Finding the right pressure for a chosen lattice parameter a in Cd2TeO (P3m1)

At which pressure does the lattice parameter a of Cd2TeO (P3m1) reach 4.066 Å, within 0.006 Å? Calculations with PBE in CP2K can answer this. Runs were possible at a fixed set of settings only. These were 0, 1, 2 and 4 GPa.

The search begins at 0 GPa, with a result of 4.104 Å. It is known that pressure usually shortens the lattice parameters. With the value too high, the search turns to 1 GPa. The result there is 4.066 Å. This is close enough to the target of 4.066 Å. The search stops after two runs.